**Tuning the density of La2CuO4 (I4/mmm) by biaxial strain in the (110) plane**

Calculations with PBEsol in VASP were used to locate the biaxial strain in the (110) plane at which the density of La2CuO4 (I4/mmm) came to 7.133 g/cm³, within 0.010 g/cm³. Only the settings 0, +1.2, +2.4 and +3.6 % were available for the calculations.

The first run, at 0 %, gave 7.303 g/cm³.

The value obtained so far was too high. Since stretching a crystal usually lowers its density, the search moved to +1.2 %, which gave 7.218 g/cm³.

A linear estimate based on the last two runs gave about +2.4 %, and the next calculation was made at the nearest setting, +2.4 %. It gave 7.130 g/cm³.

This value fell within the tolerance, so the search was concluded after three runs.